**The biaxial strain in the (001) plane at which W2MoSi6 (C222) reaches a desired in-plane stress**

This search asks which biaxial strain in the (001) plane gives W2MoSi6 (C222) an in-plane stress of -10.06 GPa, to within 0.90 GPa. Each step is a PBEsol calculation in VASP. Each candidate setting must come from this list: -2, -1, +1 and +2 %.

The search opens at -1 % with a result of -4.69 GPa. So far the result is too high, and physics points the way: more stretching needs more tensile stress. The search therefore tries -2 % and obtains -9.93 GPa. That is within the tolerance, so the search stops here.